I want to find the thickness of a film with (110) faces at which Mg2ZnCdO4 (P4mm) has a minimum direct gap of 1.81 eV, to within 0.01 eV. The runs use PBEsol in Quantum ESPRESSO 7.5. The setup allows runs at 4.4, 6.6, 8.8 and 11 Å, with no settings in between or beyond these.

The run at 4.4 Å comes out at 2.00 eV. The value from the first run, taken at an end of the range, was too high. The settings left to try all lie on the same side of it. Of these, 6.6 Å is next, with a result of 1.93 eV. Closer, but not there yet. I continue to 8.8 Å and get 1.84 eV. That moved toward the target without reaching it. Going further, to 11 Å, gives 1.81 eV. That is close enough to the target of 1.81 eV, and the search stops after four runs.